Crystals that contain indium screened for a target mean nearest-neighbour distance

Which of 15 crystals that contain indium has a mean nearest-neighbour distance of 2.06 Å, within 0.03 Å? The mean nearest-neighbour distance is calculated with SevenNet-0 in SevenNet 0.13.0, one candidate at a time. The candidates are listed with their known mean atomic masses:

```
candidate,mean atomic mass (u)
AlGaIn2S6 (Cm),51.9
CaIn2AsP (P6_3mc),75.1
AlIn2BN4 (P3m1),40.4
Al4In4P7N (Cm),49.9
YSc2In2N5 (R3m),47.8
In6AsPO8 (P23),57.7
Li2TaNb3In2N8 (C222),51.0
AlIn2Sb3 (I-4m2),103.7
In8As5P3 (Pm),86.6
AlGa2InSb4 (R3m),96.0
GaIn5As5P (Cm),87.5
ScInCd2O5 (P6_3/mmc),51.6
InFe2Co4Si (R-3m),61.3
AlInAsP (Pm),61.9
InSb (zinc blende),118.3
```

Previous results show that, for crystals that contain indium, the mean atomic masses and mean nearest-neighbour distances mostly rise together: a higher mean atomic mass goes with a larger mean nearest-neighbour distance. The choice was made accordingly.

1. The search begins with AlInAsP, which gives 2.46 Å.
2. To bring the value down, AlIn2BN4 is calculated (mean atomic mass 40.4 u, lower): 1.87 Å.
3. A straight line through the last two results puts the target at a mean atomic mass of about 47.3 u. Of those left, YSc2In2N5 comes nearest (47.8 u) and gives 2.32 Å.

Closest result so far: 1.87 Å, for AlIn2BN4. By the guiding rule and the computed values, the wanted mean atomic mass should fall between 40.4 u and 47.8 u. No untried candidate is found there, so the search toward 2.06 Å is closed after three runs.